Using the unnamed code with PBEsol, a series of runs for Cu3N (Pm-3m) was made to locate the pressure that gives a density of 6.76 g/cm³ to within 0.06 g/cm³. At -2, -1, 0, 0.9, 2.1, 4.5, 9, 15, 22.5 and 30 GPa, and at no other setting, runs could be performed.

The first run, at 0 GPa, gives 6.37 g/cm³.

Because pressure raises the density, a result that is too low points to 15 GPa as the next setting. That run gives 6.97 g/cm³.

From a straight line through the two most recent results, the target should be met at roughly 9.75 GPa. At 9 GPa, the nearest available setting, the result is 6.75 g/cm³.

With this value inside the tolerance, the search is complete.